**Finding the biaxial strain in the (001) plane at which MnFe2Co (P2/m) reaches a target strain normal to the plane**

This search varies the biaxial strain in the (001) plane for MnFe2Co (P2/m) until its strain normal to the plane comes within 0.10 % of 1.57 %. Each run uses PET-OMat-S in UPET. Runs are possible only at -2, -1, +1 and +2 %.

The first try uses +1 % and yields -0.68 %. The value so far is too low. Since a crystal that is stretched in a plane usually gets thinner across it, the next run uses -1 %. It gives 0.72 %.

A straight line through the last two runs reaches the target near -2.2 %. The nearest available setting is -2 %, which gives 1.56 %. The value falls within the tolerance. No further run is needed.